I wanted to find out which of 10 crystals that contain platinum had a volume per atom of 12.3 Å³, within 0.2 Å³. The candidates were calculated one at a time with MACE-MPA-0 in MACE 0.3.16.

For all candidates, the mean atomic mass was already available, as shown in the table.

| candidate | mean atomic mass (u) |
|---|---|
| FeCoPt2 (Cmmm) | 126.23 |
| Al4CoPtRh2 (P4/mmm) | 70.97 |
| Fe2NiPt3 (P2/m) | 125.94 |
| Fe3Co3PtW (P-4m2) | 90.41 |
| Fe2Ni4PdPt (Pm) | 81.00 |
| PtSiGe (half-Heusler) | 98.60 |
| AuPt (WC type) | 196.03 |
| CaPt2 (cubic Laves) | 143.41 |
| Fe2NiPt (I4/mmm) | 91.37 |
| TiCoPtRu (Pmmm) | 100.74 |

Earlier results showed a trend for crystals that contain platinum: those with a higher mean atomic mass mostly had a larger volume per atom. This guided which candidate was tried.

The search began with Fe2NiPt. Its volume per atom came out as 12.8 Å³.

To bring the value down, a candidate with a lower mean atomic mass was needed. The choice was Fe2Ni4PdPt, at 81.00 u, and its result was 12.5 Å³.

This crystal was therefore the one sought, found after two runs.